I looked for the pressure at which the volume per atom of GeN2 (Pa-3) reaches 8.584 Å³, within 0.030 Å³, by calculating it with PBEsol in SIESTA 5.4.2. Only 0, 5, 10, 15 and 20 GPa can be used as settings.

Starting at 0 GPa, I obtain 8.737 Å³. At this point the result was too high. It is known that pressure lowers the volume per atom, so the next run used 5 GPa and gave 8.568 Å³.

This falls within the tolerance, which ends the search after two runs. Interpolated between the calculated points, the setting for exactly 8.584 Å³ is roughly 4.53 GPa.